**Searching over share of Si replaced by Ti for a target lattice parameter c in HfSiC2 (P3m1)**

For HfSiC2 (P3m1), we look for the share of Si replaced by Ti that gives a lattice parameter c of 4.4047 Å (within 0.0300 Å). Calculations with LDA in Quantum ESPRESSO 7.5 will tell us. Our choice is limited to 0, 33.3, 66.7 and 100 %. Any other setting is outside what we can compute.

Run one, at 66.7 %, gives 4.4822 Å. The value is above the target. With a single point we cannot yet see the direction. We try 33.3 %. The result is 4.7662 Å.

The last step went the wrong way. So we go to the other side, to 100 %. It gives 4.4157 Å. This is within the tolerance, and the search ends. In total we made three runs.

For reference, the next table repeats each run from the text above, in the sequence in which the runs were carried out.

| share replaced (%) | c (Å) |
|---|---|
| 66.7 | 4.4822 |
| 33.3 | 4.7662 |
| 100 | 4.4157 |